## Selecting from crystals that contain gold by density

The question is which of 13 crystals that contain gold reaches a density of 6.9 g/cm³, with a tolerance of 0.2 g/cm³. Candidates are calculated individually with HSE06 in the unnamed code.

Known values of mean atomic mass for all candidates are listed here.

| candidate | structure | mean atomic mass (u) |
|---|---|---|
| CdAu2PbTeS3 | Cm | 117.2 |
| BaAl2AuGe | I4mm | 92.2 |
| AlAuSe2 | I-42d | 95.5 |
| In7Au4Pd | P-43m | 141.5 |
| GaAu5P | P4/mmm | 155.1 |
| InAuSn | I4/mmm | 143.5 |
| Co2Cu2AgAuSn2 | Pmmm | 98.4 |
| Cu2AuSn | Amm2 | 110.7 |
| CdAgAuSiS4 | I-4 | 71.7 |
| Ca2AuBrO2 | R-3m | 64.8 |
| InCu2Au | P4/mmm | 109.7 |
| NiAuPdSn | P3m1 | 120.2 |
| Al2CuAuS4 | I-4 | 55.3 |

To steer the search, the trend from earlier results for crystals that contain gold is used. Where the mean atomic mass is higher, the density is mostly higher as well.

The first candidate is Ca2AuBrO2, with a density of 5.4 g/cm³.

The value falls short of the target, so the search moves to a higher mean atomic mass. BaAl2AuGe, at 92.2 u, gives 6.9 g/cm³.

This crystal is the one that was looked for, and the search ends here.